The aim is to find the strain along [001] under uniaxial stress at which the volume per atom of Pb3SeS2 (I4/mmm) reaches 27.73 Å³, within 0.02 Å³. Calculations with r2SCAN in VASP 6.6.1 are used to answer this. Runs can be carried out at 0, +0.5, +1 and +1.5 %, and at no other settings.

At +1 %, the initial calculation yields 27.84 Å³. It is known that stretching a crystal usually gives it more volume. With the current value too high, the search therefore continues at 0 %, where the result is 27.63 Å³. A linear estimate based on the last two results gives about +0.48 %. At +0.5 %, the nearest available setting, the value is 27.73 Å³. The target is reached at +0.5 %, which gives 27.73 Å³. In total, three runs were made.